## Finding the biaxial strain in its plane that gives Bi2S3 (single layer) the wanted minimum direct gap

Our question is this: which biaxial strain in its plane brings the minimum direct gap of Bi2S3 (single layer) to 1.85 eV, to within 0.01 eV? To find out, we run calculations with r2SCAN in VASP 6.6.1. The available settings are -2, -1, 0, +1 and +2 %, and runs can only be done at these values.

The first run, at 0 %, gives 1.78 eV. This value is below the target. With only one run, we cannot yet tell which direction helps, so we try -1 % next and get 1.81 eV. Following a straight line through the last two runs, the target should be at about -2.3 %. So we try -2 %, the nearest available setting, and get 1.85 eV. Good, that lies within the tolerance of the target value. The search ends here.